At what pressure does SrZrNi4P4 (C2/m) reach a lattice parameter a of 9.98 Å, to within 0.01 Å? Calculations with PBEsol in the unnamed plane-wave code answer this. Only the settings 0, 3, 6 and 9 GPa are available for runs.

At 0 GPa, the first value obtained is 10.08 Å. The value so far is too high. Since pressure usually shortens the lattice parameters, the next run moves to 6 GPa, which gives 9.98 Å. That is within the tolerance, and the search is complete.